Which of these 8 crystals of space group I-4m2 has a mean nearest-neighbour distance of 2.4028 Å, within 0.0200 Å? I calculate the mean nearest-neighbour distance one candidate at a time, with GFN1-xTB in tblite. Each candidate with its known mean atomic mass:

```
candidate,mean atomic mass (u)
B7AsN6,16.76
Al2InAs2P,58.27
AlGa2In2As5,77.07
Al2In3P5,55.33
Al5In2P7,41.53
AlIn2AsP2,65.58
Ge4C,60.51
Si4PbC5,37.96
```

My choice follows earlier results for crystals of space group I-4m2, in which the mean nearest-neighbour distance is mostly larger where the mean atomic mass is higher.

Starting with Si4PbC5: 1.9637 Å. That is below the target. Next is AlIn2AsP2, with a higher mean atomic mass of 65.58 u. Result: 2.4887 Å. A linear estimate gives a mean atomic mass of about 61.06 u. Among the remaining candidates, Ge4C is closest with 60.51 u. It gives 2.2998 Å. The search did not find the crystal. I expect its mean atomic mass to be between 60.51 u and 65.58 u, given the results so far and the rule that guided the search. No untried candidate lies in that window. The nearest was AlIn2AsP2, at 2.4887 Å.